**Matching a target density among crystals of two elements**

This search looked for a crystal among 9 crystals of two elements whose density came to 14.128 g/cm³ within 0.500 g/cm³, calculating each candidate in turn with PBE in GPAW 26.7.0.

The known values of mean atomic mass for the candidates were:

| candidate | mean atomic mass (u) |
|---|---|
| AlN (NiAs type) | 20 |
| YN (P6_3/mmc) | 51 |
| LiSb2 (Pa-3) | 83 |
| Ta3Se4 (C2/m) | 123 |
| SiO2 (C2/c) | 20 |
| VSe2 (Pnnm) | 70 |
| NbPb2 (P6_222) | 169 |
| CoPt (C2/m) | 127 |
| IrRu2 (CdI2 type) | 131 |

Since earlier results for crystals of two elements had mostly paired a higher mean atomic mass with a higher density, this relation was used to pick the next candidate.

First, SiO2 was calculated, giving 2.142 g/cm³. Since the value was below the target, the search moved to a higher mean atomic mass with IrRu2, at 131 u, which gave 15.588 g/cm³. From the last two results, a straight line gave a mean atomic mass of roughly 119 u for the target. Ta3Se4, with 123 u, was nearest among those left and gave 10.228 g/cm³. The result fell short of the target, and CoPt, whose mean atomic mass was 127 u, was chosen for its higher mean atomic mass. It gave 15.571 g/cm³. The search was stopped at this point. Judged by the results and by the rule behind the search, the crystal sought should have had a mean atomic mass from 123 u to 127 u. None of the untried candidates lay within these bounds. The closest value recorded, 15.571 g/cm³, belonged to CoPt.